We search for the biaxial strain in the (001) plane that brings the mean nearest-neighbour distance of SrSbSe2F (P4/nmm) to 2.6003 Å ± 0.0020 Å. All runs use revPBE+D3(BJ) in CP2K. Only the settings -2.4, -1.2, 0, +1.2 and +2.4 % can be used.

First run: 0 %, giving 2.6099 Å.

The value so far is too high. Since stretching a crystal usually moves its atoms apart, the next setting is −1.2 %. It gives 2.5994 Å. The target is met within the tolerance, and the search is complete.